Among 10 crystals that contain gallium, which one reaches a minimum direct gap of 1.5 eV within 0.1 eV? The minimum direct gap is calculated for a single candidate at a time, using revPBE+D3(BJ) in CP2K.

Earlier calculations provide the mean nearest-neighbour distance of every candidate. We collect them in the following table.

| candidate | mean nearest-neighbour distance (Å) |
|---|---|
| Li2AlGaO4 (C2/m) | 1.97 |
| GaB3PN3 (Pmm2) | 1.55 |
| Ga4InAs5 (I-4m2) | 2.47 |
| Ga4InN5 (I-4m2) | 1.98 |
| Al3Ga2As3P2 (Imm2) | 2.39 |
| AlGa2As3 (Imm2) | 2.44 |
| GaAlSb2 (P-4m2) | 2.64 |
| Ga2S3 (R-3c) | 2.37 |
| Al2GaAs2P (Imm2) | 2.37 |
| LuAl2GaO6 (R3) | 1.92 |

Among crystals that contain gallium, a larger mean nearest-neighbour distance has mostly gone together with a smaller minimum direct gap in earlier results. This helps us decide which candidate to try. The first candidate is Al2GaAs2P, and its minimum direct gap comes out as 1.9 eV. To bring the result down, we choose Ga4InAs5, whose mean nearest-neighbour distance is larger at 2.47 Å. The calculation gives 0.2 eV. A linear estimate from the last two results places the target near a mean nearest-neighbour distance of 2.39 Å. The closest remaining candidate is Al3Ga2As3P2, at 2.39 Å, which gives 1.5 eV. Its value matches the target of 1.5 eV within the tolerance, so this is the crystal the search was meant to find.